Among 9 films that contain iron, we look for one with a net spin moment per atom of 2.125 μB, within 0.010 μB. Each candidate is calculated in turn, using RPBE in SIESTA 5.4.2. Note for reference: the atomic positions and cells were relaxed with PBE before these calculations were run.

The following table collects the density of states near the Fermi level of the candidates, as found in earlier calculations.

<table>
<tr><th>candidate</th><th>crystal structure</th><th>film</th><th>DOS within 0.2 eV of the Fermi level (states/eV per atom)</th></tr>
<tr><td>Fe2Co5(100)</td><td>–</td><td>8 Å, Fe at the surface</td><td>1.2</td></tr>
<tr><td>FeCoNi(100)</td><td>Imm2</td><td>4.9 Å</td><td>1.2</td></tr>
<tr><td>Fe3Co2Ni(010)</td><td>Cmmm</td><td>17.5 Å</td><td>0.9</td></tr>
<tr><td>MnFeCo5(100)</td><td>–</td><td>8 Å, Mn at the surface</td><td>1.1</td></tr>
<tr><td>Fe2CoNi(110)</td><td>Pmmm</td><td>8.2 Å</td><td>1.2</td></tr>
<tr><td>FeCo5Ru(100)</td><td>–</td><td>8 Å, Ru at the surface</td><td>1.3</td></tr>
<tr><td>FeCo(010)</td><td>Cmmm</td><td>16.1 Å</td><td>0.8</td></tr>
<tr><td>Fe4Ni3(110)</td><td>C2/m</td><td>3.9 Å</td><td>1.1</td></tr>
<tr><td>FeNi(001)</td><td>Cccm</td><td>3.7 Å</td><td>1.2</td></tr>
</table>

In earlier results for films that contain iron, candidates with a higher density of states near the Fermi level have mostly had a smaller net spin moment per atom, which points the search in a useful direction. The search begins with FeNi(001), which gives 1.823 μB. To bring the value up, we pick FeCo(010), whose density of states near the Fermi level of 0.8 states/eV per atom is lower. This yields 2.248 μB. The linear estimate from the last two results places the target near a density of states near the Fermi level of 0.9 states/eV per atom. The closest remaining candidate is Fe3Co2Ni(010), at 0.9 states/eV per atom, which yields 2.123 μB. This result is within the tolerance of the target value, so the search stops, having needed three runs.